The aim is to find the biaxial strain in the (100) plane at which the band gap of SnO (Pmn2_1) reaches 1.63 eV, within 0.01 eV. Calculations with r2SCAN+D3(BJ) in GPAW are used to answer this. Calculations are available only at -1.5, -1, -0.5 and 0 %, so the question can be answered only for these settings.

The first run, at -1 %, gives 1.57 eV. Because the value falls short of the target and one run gives no direction, the next calculation is made at -0.5 %, with the result 1.60 eV. A linear estimate based on the last two results gives about 0.00 %. At 0 %, the nearest available setting, the value is 1.63 eV. This lies within the tolerance, and the search ends.